### Setting the lattice parameter a of Rb (bcc) by varying the pressure

The lattice parameter a of Rb (bcc) depends on the pressure. Runs with PBEsol in VASP are used to find where it comes to 4.647 Å, within 0.060 Å. Runs can only be done at 0, 2, 4, 6 and 8 GPa. Nothing in between is available.

Starting at 8 GPa, the calculation returns 4.333 Å.

The value so far is too low. Since pressure usually shortens the lattice parameters, the next run moves to 4 GPa, which gives 4.658 Å.

The target of 4.647 Å is met within the tolerance, and the search finishes after two runs.

Interpolation puts the setting for exactly 4.647 Å at roughly 4.14 GPa.